## Crystals of four elements screened for a target formation energy

We search 11 crystals of four elements for a formation energy of -0.6542 eV/atom, within 0.1000 eV/atom. Each candidate needs its own calculation. These use PBEsol in VASP. For all candidates, the mean atomic mass is known in advance. It is listed below.

```
candidate              mean atomic mass (u)
ZrHfSiGe (Pmm2)                          93
Y2GaInO6 (P-6m2)                         46
La2ScAlO6 (Pm)                           45
LiScN2Cl2 (P2_1/c)                       25
Ga2CdSiO6 (P-6m2)                        38
La4Sc3InO12 (P-1)                        50
In2AgAu11Sn2 (I4/mmm)                   171
LiCuAsCl (Pmmn)                          45
La3Sc3Hg2C2 (P-4m2)                      98
Cu3Ag7Pd2Sn4 (Pm)                       102
Al2InPN2 (P3m1)                          38
```

Among crystals of four elements, a higher mean atomic mass mostly goes with a higher formation energy. This is known from earlier results. It guides the choice of candidates.

The first candidate is Y2GaInO6. Its formation energy comes out as -2.7425 eV/atom.

This is too low. So we pick a crystal with a higher mean atomic mass: Cu3Ag7Pd2Sn4, with 102 u. It gives -0.0946 eV/atom.

A straight line through the last two results puts the target at a mean atomic mass of about 90 u. Of the remaining candidates, ZrHfSiGe comes nearest, with 93 u. It gives -0.5947 eV/atom.

The value agrees with -0.6542 eV/atom within the tolerance. So this crystal is the one we wanted.